Using the unnamed code with HSE06, we calculate the lattice parameter a of 8 crystals with the wurtzite structure one at a time, until one reaches 4.151 Å within 0.050 Å.

The following table shows the mean atomic mass for all candidates, taken as known.

```
candidate  mean atomic mass (u)
CdSe                      95.69
InN                       64.41
MgS                       28.18
CdS                       72.23
ZnS                       48.72
ZnTe                      96.49
AlN                       20.49
GaN                       41.87
```

In earlier results for crystals with the wurtzite structure, crystals whose mean atomic mass is higher mostly have a lattice parameter a that is larger. This gives us a reasonable order in which to try the candidates.

1. We start the search with CdSe and obtain 4.348 Å.
2. This is too high, so we turn to a crystal with a lower mean atomic mass: CdS, whose mean atomic mass is 72.23 u. It gives 4.170 Å.

The result lies within the tolerance, which makes this the crystal sought. No further candidates need to be checked.